Question: which of 13 crystals that contain tellurium has an elastic constant C33 of 18.47 GPa, within 3.00 GPa? The elastic constant C33 is calculated for one candidate at a time, with PET-MAD-S 1.6 in UPET 0.3.1.

Each candidate already has a calculated volume per atom. These are:

\begin{tabular}{lr}
\hline
candidate & volume per atom (Å³) \\
\hline
Mg5TeSe4 (I-4m2) & 27.73 \\
Zn5HgTe5Se (P3m1) & 28.63 \\
Mg4Te3S (P-4m2) & 30.59 \\
SnPbTeS (R3m) & 29.79 \\
CdHg2Te3 (P3m1) & 35.41 \\
Mg5Te4S (I4/mmm) & 24.82 \\
Mg2Zn3BeTe6 (P3m1) & 29.16 \\
Zn5Te4Se (I-4) & 27.27 \\
Y3AgAs2Te2 (P-4m2) & 31.46 \\
Sc4Te2Se (R-3m) & 24.51 \\
MgCu2SnTe4 (I-4) & 30.01 \\
Mg6TeSe3S2 (P3m1) & 26.19 \\
K6MgTe4 (P6\_3mc) & 40.15 \\
\hline
\end{tabular}

For crystals that contain tellurium, earlier results link a larger volume per atom with a lower elastic constant C33 in most cases. Candidates are picked with this in mind. First candidate: Y3AgAs2Te2, with an elastic constant C33 of 26.28 GPa. Since the value is too high, a crystal with a larger volume per atom is chosen next. This is CdHg2Te3, with 35.41 Å³, and it gives 59.19 GPa. CdHg2Te3 does not fit the trend and moves the value away from the target. The volume per atom cannot be the whole story. Since the value is too high, a crystal with a larger volume per atom is chosen next. This is K6MgTe4, with 40.15 Å³, and it gives 16.41 GPa. Close enough to 18.47 GPa, so this crystal is the answer. Stopped after three runs.